# Looking for the right transverse speed of sound among crystals that contain arsenic

There are 15 crystals that contain arsenic to choose from, and the target is a transverse speed of sound of 6.24 km/s, within 0.10 km/s. Each candidate gets its own rev-vdW-DF2 calculation in CP2K. For every candidate, the mean nearest-neighbour distance is known from previous calculations:

\begin{tabular}{lrr}
\hline
candidate & structure & mean nearest-neighbour distance (Å) \\
\hline
RuSbAs & Pmn2\_1 & 2.5450 \\
CaHfAs2 & R-3m & 2.7912 \\
AlAs & zinc blende & 2.4803 \\
Al3SbAs2 & Imm2 & 2.5135 \\
In3AsP2 & I-4m2 & 2.6009 \\
InAs & zinc blende & 2.6801 \\
BAs & zinc blende & 2.0828 \\
NbAs & I4\_1md & 2.6397 \\
K2CuAsCl6 & Fm-3m & 2.6789 \\
GaAs & zinc blende & 2.4916 \\
SrCaAsCl & Pmmm & 2.9230 \\
Al3AsP2 & I-4m2 & 2.4010 \\
RuAsP & Pmn2\_1 & 2.3595 \\
PtAs2 & Pa-3 & 2.4867 \\
B3AsP2 & Imm2 & 1.9792 \\
\hline
\end{tabular}

A useful pattern holds for crystals that contain arsenic in earlier results: a larger mean nearest-neighbour distance mostly comes with a lower transverse speed of sound. Starting with NbAs, the calculation gives 3.35 km/s. Below the target, then. Next in line is B3AsP2, chosen for its smaller mean nearest-neighbour distance of 1.9792 Å, and it gives 6.29 km/s. This crystal fits, and the search ends here.